# Finding a crystal with a given work function among films with (0001) faces that contain indium

The task is to find which of 10 films with (0001) faces that contain indium has a work function of 3.79 eV, within 0.03 eV. For this, the work function of one candidate after another is calculated with PBEsol, using Quantum ESPRESSO. For each candidate, the mean nearest-neighbour distance has been calculated before. The values are as follows.

```
candidate,crystal structure,film,mean nearest-neighbour distance (Å)
Hf2Ti9In(0001),–,"7 Å, Hf at the surface",2.83
In2Ag(0001),–,"7 Å, In at the surface",2.85
InGe2(0001),–,"8 Å, Ge at the surface",3.01
In2Pt3(0001),P6_3/mmc,20.6 Å,2.72
In(0001),hcp,10.5 Å,3.21
InCu3O2(0001),R-3m,9.8 Å,1.92
Ti3In(0001),–,"7 Å, In at the surface",2.85
InMo3Se3(0001),P6_3/m,4.5 Å,2.57
Al2In(0001),–,"8 Å, Al at the surface",3.04
InAg2(0001),–,"8 Å, Ag at the surface",2.83
```

Among films with (0001) faces that contain indium, a larger mean nearest-neighbour distance has mostly been found together with a smaller work function in earlier results. The search is guided by this rule.

1. The calculation is first made for Al2In(0001), giving 4.44 eV.
2. The result lies above the target. For this reason In(0001) is taken next, as its mean nearest-neighbour distance is larger (3.21 Å). A value of 3.78 eV is obtained.

This crystal is therefore the one that was looked for, and the search is complete.